The volume per atom across crystals of two elements: a search for a set value

Which of 15 crystals of two elements has a volume per atom of 6.2 Å³, within 0.9 Å³, is determined by calculating the volume per atom of one candidate at a time with PBE in VASP 6.6.1.

The table below gives the known mean atomic mass of every candidate.

```
candidate,structure,mean atomic mass (u)
B3O4,I-43d,13.8
HfN2,cubic Laves,68.8
Be3H2,P-3m1,5.8
ZrSb3,Cu3Au type,114.1
MgB5,R3m,13.1
Si2Se,P-6m2,45.0
AlNi3,Im-3m,50.8
Be2B3,Cmmm,10.1
Ti2Os,antifluorite,95.3
CdS,Fdd2,72.2
In7S,P-3m1,104.5
Mo3H,ReO3 type,72.2
SrCl2,I4mm,52.8
CaH,rock salt,20.5
K3C,Cu3Au type,32.3
```

Among crystals of two elements, a higher mean atomic mass has in earlier results mostly gone with a larger volume per atom, and the choice is made accordingly. For the first candidate, CdS, the volume per atom comes out as 23.6 Å³. As the result lies above the target, Be3H2 is chosen next for its lower mean atomic mass of 5.8 u. It yields 6.8 Å³. With this result the target of 6.2 Å³ is met within the tolerance, and the search among the crystals ends here.